## Target lattice parameter a of Li2AuGe (F-43m) via control of pressure

The question is at which pressure the lattice parameter a of Li2AuGe (F-43m) equals 6.0954 Å, to within 0.0060 Å. It is answered by r2SCAN calculations carried out in VASP 6.6.1. Runs are available only at the following settings: 0, 1.5, 3 and 4.5 GPa.

The initial calculation at 0 GPa yields 6.1721 Å. The current result is too high. It is known that pressure usually shortens the lattice parameters. Accordingly, 1.5 GPa is chosen next. Result: 6.1330 Å.

A straight line through the last two runs reaches the target at about 2.9 GPa. The nearest available setting is 3 GPa, which gives 6.0951 Å. The search is terminated: the tolerance is satisfied after three runs.